The question here is at which strain along [1-100] under uniaxial stress the volume per atom of MnCoRh6 (P-6m2) reaches 13.63 Å³, within 0.01 Å³. It is answered with MACE-MPA-0 calculations in MACE. Calculations for this entry are available only at -3.6, -2.4, -1.2 and 0 %.

The search begins at 0 %, where the result is 13.70 Å³. So far the result is too high. It is known that stretching a crystal usually gives it more volume, so -1.2 % is the natural next step, and it gives 13.63 Å³. This meets the target of 13.63 Å³ within the tolerance, and the search is complete.